# Screening crystals with the Heusler structure for a target lattice parameter a

This search looks among 15 crystals with the Heusler structure for one with a lattice parameter a of 6.0397 Å, within 0.0400 Å. Candidates are calculated one by one with PBEsol in SIESTA. The table below gives the mean atomic mass of each candidate, which is already known.

| candidate | mean atomic mass (u) |
|---|---|
| LiZn2Ni | 49.1 |
| AlCu2Ag | 65.5 |
| TiHgPt2 | 159.7 |
| ZrAlNi2 | 58.9 |
| LiTiPt2 | 111.2 |
| Li2CdSn | 61.2 |
| Li2CdPb | 83.4 |
| Li2CdGe | 49.7 |
| LiGa2Ag | 63.6 |
| FeRu2Si | 71.5 |
| TiFe2Sn | 69.6 |
| Al2NiRh | 53.9 |
| TaWMo2 | 139.2 |
| LiAg2Bi | 107.9 |
| AlGaNi2 | 53.5 |

Earlier results for crystals with the Heusler structure show a trend. Those with a higher mean atomic mass mostly have a larger lattice parameter a. We use this to guide the choice.

First, LiAg2Bi is calculated. The result is 6.7937 Å. Since the value is too high, we move to a lower mean atomic mass. The candidate is LiZn2Ni (49.1 u), which gives 5.7374 Å. A straight line through the last two points suggests a mean atomic mass of about 65.9 u. The candidate left that comes nearest is AlCu2Ag, with 65.5 u. It gives 6.0236 Å. The value fits the target within the tolerance. The search ends after three runs.